## Finding the thickness of a film with (100) faces at which Ta2AsP (Imm2) reaches a target mean nearest-neighbour distance

Target: a mean nearest-neighbour distance of 2.472 Å (tolerance 0.001 Å) for Ta2AsP (Imm2), to be reached by adjusting the thickness of a film with (100) faces. Method PET-MAD-S 1.6, code UPET. Calculations are limited to 5, 6.7, 8.4 and 10.1 Å.

Run 1, at 6.7 Å: 2.476 Å.
The value is too high, and a single point gives no direction. A second run at 8.4 Å gives 2.488 Å.
The last step went in the wrong direction, so the next run is at 5 Å, on the other side. It gives 2.472 Å.
This matches the target within tolerance. Three runs in total.